At which pressure does the lattice parameter a of Hf2TiPb3O9 (P4/mmm) reach 4.0288 Å, within 0.0040 Å? This section answers the question with MS2 calculations in VASP 6.6.1. Calculations are available only at 0, 4, 8 and 12 GPa.

The initial run is made at 0 GPa and gives 4.0542 Å. So far the value is too high. It is known that pressure usually shortens the lattice parameters. The next run accordingly used 4 GPa and obtained 4.0265 Å. The result is close enough to 4.0288 Å to lie within the tolerance, so the search stops here. Interpolation between the runs places the exact value of 4.0288 Å at about 3.67 GPa.